This entry seeks the pressure at which Cu2O (Pn-3m) has a band gap of 2.14 eV. A deviation of 0.01 eV is accepted. The runs use HSE06 in VASP. These calculations start from structures relaxed with r2SCAN. Each run must use one of the settings 0, 2, 4 and 6 GPa.

A first calculation at 0 GPa yields 2.06 eV. The first setting tried was the outermost one available. The value it produced was too low. Only one direction is left open. The next run uses 4 GPa and returns 2.14 eV. The result matches the target of 2.14 eV within the tolerance. The search stops after two runs.